We searched 9 crystals of space group Pmn2_1 that contain sulfur for one with a bulk modulus of 164.60 GPa, within 3.00 GPa, computing the bulk modulus of each candidate in turn with PET-OMat-S in UPET 0.3.1.

For each candidate the formation energy is already known from earlier calculations:

| candidate | formation energy (eV/atom) |
|---|---|
| MgAg2SiS4 | -0.6605 |
| MgCu2SiS4 | -0.7139 |
| MgAu2SiS4 | -0.5538 |
| ZnCu2PbS4 | -0.3692 |
| Li2MgSiS4 | -1.1834 |
| Mg3Zn3Se4S2 | -1.0119 |
| CuAgAs2S2 | -0.1161 |
| Co2CS | 0.0913 |
| FeTeS | -0.2738 |

The choice is guided by earlier results for crystals of space group Pmn2_1 that contain sulfur, in which a higher formation energy mostly came with a higher bulk modulus.

For FeTeS, the first candidate, the bulk modulus is 109.28 GPa. Too low, so a higher formation energy was needed next. Co2CS, with a formation energy of 0.0913 eV/atom, yields 162.55 GPa. With this the target of 164.60 GPa is met within the tolerance, and this crystal is the answer.